### A crystal with a specified mean nearest-neighbour distance from among crystals that contain iron

Calculations with the unnamed code at the PBEsol level were carried out candidate by candidate to find which of 13 crystals that contain iron has a mean nearest-neighbour distance of 2.4822 Å within 0.0200 Å. The previously known mean atomic masses of the candidates are collected in the following table.

| candidate | structure | mean atomic mass (u) |
|---|---|---|
| BaZrFe2O6 | P4/mmm | 44 |
| FeCuSe2 | R-3m | 69 |
| MnFeNi4Pt2 | I4/mmm | 92 |
| FeAsS | P2_1/c | 54 |
| Fe4Pt | I4/mmm | 84 |
| FePd3B4 | Pm | 52 |
| Mn4Fe7RhSi4 | P-43m | 52 |
| Fe3Co10Pt | P3m1 | 68 |
| Fe2CoSi | F-43m | 50 |
| Fe3Se4 | C2/m | 69 |
| BaSr2Fe3O9 | P-3m1 | 42 |
| FeCo | R-3m | 57 |
| Ta5NbFe7 | R3m | 107 |

Since earlier results for crystals that contain iron show that a higher mean atomic mass mostly goes with a larger mean nearest-neighbour distance, the candidates are chosen with this in mind.

The first candidate is Ta5NbFe7, with a calculated mean nearest-neighbour distance of 2.5401 Å. With the result above the target, we turned to MnFeNi4Pt2, whose mean atomic mass of 92 u is lower, and found 2.5718 Å. This result for MnFeNi4Pt2 goes against the rule of thumb, moving away from the target, and so the mean atomic mass cannot be all that matters. Being too high, this led us to a candidate with a lower mean atomic mass, namely Fe4Pt (84 u), for which the calculation gives 2.4704 Å. The search therefore ends with this crystal, which is the one that was sought.